The task: among 13 crystals of 5 elements, find one with a band gap of 4.561 eV, within 0.200 eV. Each candidate takes an r2SCAN calculation in VASP, run one after another. The structures themselves were relaxed with LDA, not with the method used for the values. Each candidate's mean atomic mass is already available:

```
candidate               mean atomic mass (u)
Zr3HfTe2S2O4 (P1)                       69.6
BaCaHfTiO6 (I-4)                        50.0
BaZrSnPbO6 (Pmm2)                       65.0
FeCoPdPtB4 (Pm)                         57.4
ZrHf2Si2SnO12 (C2)                      45.3
Hf4TiSi2SnO16 (P-4m2)                   49.7
Ga4Fe2WMoGe4 (I-42m)                    80.1
Zn8Cd2Te3Se4S3 (Pm)                     77.1
Al2In8Sb3AsP6 (Pm)                      79.9
Ba2SrCaTi4O12 (I4/mmm)                  39.3
Sr2ZrHfS2O4 (I4/m)                      57.3
ZrHfSiGeO8 (I-4m2)                      41.5
LaScAlBiO6 (R3)                         51.6
```

We can use a trend from earlier results: in crystals of 5 elements, a higher mean atomic mass usually comes with a smaller band gap. Candidate one is LaScAlBiO6, and its band gap is 3.414 eV. The result is below the target, so we move to a lower mean atomic mass. The crystal ZrHfSiGeO8, at 41.5 u, gives 5.635 eV. A linear estimate from the last two results points to a mean atomic mass near 46.4 u. The closest remaining candidate is ZrHf2Si2SnO12, at 45.3 u, which gives 4.487 eV. This is the crystal we were looking for.